To find which of 9 crystals of space group P6/mmm has a maximum zone-centre phonon frequency without LO shift of 772.94 cm⁻¹ within 10.00 cm⁻¹, calculations with PBEsol in Quantum ESPRESSO were carried out candidate by candidate. The volume per atom of each candidate, as known from earlier calculations, is listed in the following table.

```
candidate,volume per atom (Å³)
YB2,11.830
VB2,7.661
NbC2,8.783
Hg,24.175
NbB2,9.091
ScNi3B2,10.184
ScB2,9.830
TaB2,9.027
Sc2O3,14.436
```

Among crystals of space group P6/mmm, a larger volume per atom has been found in earlier results to go mostly with a lower maximum zone-centre phonon frequency without LO shift, and the choice of candidates was guided accordingly.

The search was begun with ScNi3B2, for which 631.19 cm⁻¹ was obtained.

This result is too low, so a candidate with a smaller volume per atom was taken next: VB2, with a volume per atom of 7.661 Å³. It gave 945.06 cm⁻¹.

Drawing a straight line through the last two results gives a volume per atom of about 9.045 Å³. Calculation of TaB2, the nearest remaining candidate at 9.027 Å³, yielded 819.74 cm⁻¹.

The two most recent results, joined by a straight line, point to a volume per atom of roughly 9.537 Å³. ScB2, with 9.830 Å³, is the nearest remaining candidate, and its calculation gave 768.29 cm⁻¹.

This crystal is thus the one that was looked for, and no further candidates were calculated.